The task is to identify which of 10 crystals of three elements reaches a longitudinal speed of sound of 7.037 km/s within 0.090 km/s. Calculations with HSE12s in the unnamed code treat one candidate at a time.

The following table gives the known mean atomic mass of every candidate.

```
candidate,mean atomic mass (u)
LiCo2Si (Heusler),38.22
Al2NiAg (Heusler),55.13
Ti2Pb2O5 (P4/mmm),65.57
Al3NiAg2 (P4/mmm),59.23
LaZnSi (P6_3/mmc),77.46
YAgS2 (P-42_1m),65.22
ScAgS2 (P-42_1m),54.24
Sr2Ti2O5 (P4/mmm),39.00
Al2NiCu (Heusler),44.05
SrIrAs (P6_3/mmc),118.25
```

Within crystals of three elements, earlier results link a higher mean atomic mass to a smaller value of longitudinal speed of sound in most cases. The candidates are chosen accordingly.

The first candidate is Ti2Pb2O5, with a longitudinal speed of sound of 4.674 km/s. This result is too low, so the next candidate has a lower mean atomic mass: LiCo2Si, with 38.22 u. It gives 7.785 km/s. A straight line through the last two results places the target at a mean atomic mass of about 44.80 u. Of the remaining candidates, Al2NiCu comes closest with 44.05 u, and it gives 6.364 km/s. A straight line through the previous two results reaches the target at a mean atomic mass of about 41.29 u. Calculating Sr2Ti2O5, the closest remaining candidate at 39.00 u, gives 7.035 km/s. With this result the search for a crystal matching 7.037 km/s is complete.